Calculations with PBEsol in GPAW are used to find the biaxial strain in the (0001) plane that brings the mean nearest-neighbour distance of V2O3 (R-3m) to 1.757 Å, within 0.002 Å. Calculations are available only at the following settings: -1.6, -0.8, 0, +0.8 and +1.6 %.

Starting at +1.6 %, the value comes out as 1.783 Å. It is known that stretching a crystal usually moves its atoms apart. As the value is too high, the search moves to +0.8 % and obtains 1.773 Å. A straight line through the two latest runs gives about -0.48 %. Rounded to the nearest setting, -0.8 %, the run yields 1.754 Å. The runs at -0.8 % and +0.8 % lie on either side of the target. At 0 %, in between, the value is 1.763 Å. The search ends without a setting that meets the target. The settings -0.8 % and 0 % are adjacent, and their results enclose 1.757 Å, yet both lie outside the tolerance. Of the two, -0.8 % comes closest with 1.754 Å. Interpolating linearly gives about -0.53 %.